Here we look for a crystal with an estimated Vickers hardness of 3.92 GPa, within 0.60 GPa, among 17 crystals of space group R3m. One candidate at a time is calculated with PBEsol using the unnamed code.

The table below collects the bulk modulus for all candidates, known from earlier calculations.

| candidate | bulk modulus (GPa) |
|---|---|
| Al2Ga3SbP4 | 74.3 |
| AlGa4As2P3 | 78.8 |
| Ga3In2P5 | 75.5 |
| B7Sb2As2P3 | 136.9 |
| Ga5Sb3P2 | 60.4 |
| In7Sb2As4P | 52.0 |
| Ga5SbAs3P | 66.4 |
| B5SbAsP3 | 144.4 |
| AlGa3InN5 | 175.4 |
| Al3GaInN5 | 180.5 |
| Al7As6P | 74.2 |
| B5SbAs3P | 135.4 |
| In7As6P | 56.9 |
| Al2GaIn2N5 | 165.4 |
| AlInAs2 | 63.0 |
| Al3GaSb3P | 59.3 |
| AlIn3N4 | 147.3 |

Among crystals of space group R3m, those with a higher bulk modulus have mostly shown a higher estimated Vickers hardness in earlier results. That rule guides the choice here.

Starting with Al2GaIn2N5, the calculation yields 11.80 GPa. The value lies above the target. A crystal with a lower bulk modulus is therefore next: AlGa4As2P3, whose bulk modulus is 78.8 GPa. It gives 7.18 GPa. That is too high, so next is a crystal with a lower bulk modulus: In7As6P, at 56.9 GPa. It gives 4.06 GPa. This crystal matches the target, which ends the search after three runs.